**Searching among films with (0001) faces for a chosen density of states near the Fermi level**

Suppose we need a crystal with a density of states near the Fermi level of 1.8 states/eV per atom, within 0.1 states/eV per atom, and we have 11 films with (0001) faces to choose from. The density of states near the Fermi level is calculated with LDA in Quantum ESPRESSO 7.5, one candidate at a time.

The table below lists the mean nearest-neighbour distance of all candidates, taken from calculations done earlier.

| candidate | crystal structure | film | mean nearest-neighbour distance (Å) |
|---|---|---|---|
| MnW3(0001) | R-3m | 3.6 Å | 2.335 |
| Ru(0001) | hcp | 10.7 Å | 2.569 |
| LaY2(0001) | – | 9 Å, Y at the surface | 3.444 |
| LaY(0001) | – | 12 Å, Y at the surface | 3.382 |
| La(0001) | – | 12 Å, La at the surface | 3.486 |
| Ti(0001) | hcp | 15.8 Å | 2.733 |
| Ru3Mo(0001) | P6_3/mmc | 8.6 Å | 2.528 |
| Mo2P2O(0001) | R-3m | 12.4 Å | 2.041 |
| AlCoW(0001) | P3_112 | 4.3 Å | 2.428 |
| LiHg3(0001) | P6_3/mmc | 7.1 Å | 3.000 |
| Ti2O3(0001) | R-3c | 9.2 Å | 1.911 |

To choose among the candidates, we rely on earlier results for films with (0001) faces. In those, a larger mean nearest-neighbour distance has mostly been accompanied by a higher density of states near the Fermi level.

1. A first calculation for Mo2P2O(0001) gives 0.8 states/eV per atom.
2. This is too low, so we next try a crystal with a larger mean nearest-neighbour distance: LiHg3(0001), whose mean nearest-neighbour distance is 3.000 Å. It gives 0.4 states/eV per atom.
3. The result for LiHg3(0001) has moved away from the target, against our rule of thumb, which shows that the mean nearest-neighbour distance is not all that matters. We continue the search from here. Since the result is too low, the next candidate should have a larger mean nearest-neighbour distance. La(0001), at 3.486 Å, gives 1.9 states/eV per atom.

That is close enough to 1.8 states/eV per atom, which makes this crystal the one we wanted. We needed three runs to find it.